Which of 11 crystals that contain aluminium has an effective hole mass of 0.60 mₑ, within 0.07 mₑ? The effective hole mass is calculated for one candidate at a time with rSCAN in VASP 6.6.1. The crystal structures used here were relaxed beforehand with r2SCAN.

Previous calculations have determined the minimum direct gap of each candidate. These values are collected in the table below.

```
candidate    structure  minimum direct gap (eV)
BaTiAl2O6       P4/mmm                    1.010
Al3In2N5          Immm                    2.707
Al5GaP4N2           Cm                    0.652
Al3Ga2Sb5         Imm2                    1.190
YScAlInN4           Cm                    2.169
AlPO4             Pnma                    6.567
AlGaIn6N8         P3m1                    0.690
Al5GaAs2P4          Cm                    1.915
Al4GaSb2As3        R3m                    0.401
Al5GaSb2P4          Cm                    0.972
AlGaIn4As6          Cm                    0.419
```

For crystals that contain aluminium, earlier results indicate that the effective hole mass is mostly larger where the minimum direct gap is larger. The search uses this to decide which candidate to try.

The search begins with AlGaIn6N8, which gives 0.26 mₑ. Because the value is too low, the search turns to Al5GaAs2P4, which has a larger minimum direct gap (1.915 eV). The calculation gives 0.38 mₑ. The last result falls short of the target, so Al3In2N5 is calculated next, with a larger minimum direct gap of 2.707 eV. It gives 0.60 mₑ. That meets the target of 0.60 mₑ within the tolerance, and the search stops after three runs.